# Finding the pressure that gives ScRu (CsCl type) a chosen maximum zone-centre phonon frequency without LO shift

At what pressure does the maximum zone-centre phonon frequency without LO shift of ScRu (CsCl type) reach 238 cm⁻¹, within 2 cm⁻¹? We answer this with calculations using PBEsol in Quantum ESPRESSO 7.5. Only the following settings are available for runs: 0, 4, 8, 12 and 16 GPa.

At 0 GPa, the starting point, the result is 220 cm⁻¹.

An initial calculation at the limit of the range gave a value below the target. Only settings in one direction are therefore left, and 8 GPa follows with 237 cm⁻¹. Since this is within the tolerance, the search is finished after two runs.